Goal: one of 12 crystals of space group Pn-3m with an elastic constant C12 of 86 GPa, within 2 GPa. Candidates are calculated singly with PET-OMAD-S in UPET.

The mean nearest-neighbour distance of each candidate is known from earlier calculations and is listed below.

| candidate | mean nearest-neighbour distance (Å) |
|---|---|
| Cu2O | 1.829 |
| Au2Se | 2.380 |
| Na2O | 2.164 |
| Cu2S | 2.110 |
| Ag2O | 2.040 |
| Cu2Se | 2.225 |
| Mg3Bi2 | 2.929 |
| In2O | 2.186 |
| Ag2Se | 2.423 |
| Cd3Sb2 | 2.900 |
| Na2Se | 2.701 |
| Hg3As2 | 2.780 |

For crystals of space group Pn-3m, earlier results link a larger mean nearest-neighbour distance to a lower value of elastic constant C12 in most cases. I pick candidates with this in mind.

The search begins with Mg3Bi2. Its elastic constant C12 is 26 GPa. That is too low, so I take a crystal with a smaller mean nearest-neighbour distance next: Cu2Se, whose mean nearest-neighbour distance is 2.225 Å. It gives 67 GPa. The straight line through the last two results crosses the target at a mean nearest-neighbour distance near 1.899 Å. The nearest candidate still open is Cu2O, with 1.829 Å, and its result is 124 GPa. Drawing a straight line through the last two points, I expect the target near a mean nearest-neighbour distance of 2.093 Å. I take Cu2S, at 2.110 Å the nearest one left, and get 78 GPa. Linear estimate from the last two runs: a mean nearest-neighbour distance of about 2.061 Å. Of those left, Ag2O (2.040 Å) is nearest and gives 87 GPa. This crystal meets the target, and I end the search.